Which strain along [001] under uniaxial stress brings the minimum direct gap of SnS2 (I4/m) to 0.338 eV, give or take 0.010 eV? The calculations below, done with PBEsol in GPAW 26.7.0, settle it. Settings other than -1.5, -0.75, 0, +0.75 and +1.5 % could not be run, so only those values are covered.

A first run at −0.75 % yields 0.309 eV. That is too low, and one run doesn't show which way to go, so the second run is at 0 %. It gives 0.255 eV. Drawing a straight line through the last two points puts the target near −1.15 %. At −1.5 %, the closest setting available, the result is 0.359 eV. Since −1.5 % and −0.75 % are adjacent settings and their results straddle 0.338 eV without either landing within tolerance, there is nothing more to try. The nearest is −1.5 %, giving 0.359 eV. Drawing a straight line between the two gives about −1.19 %.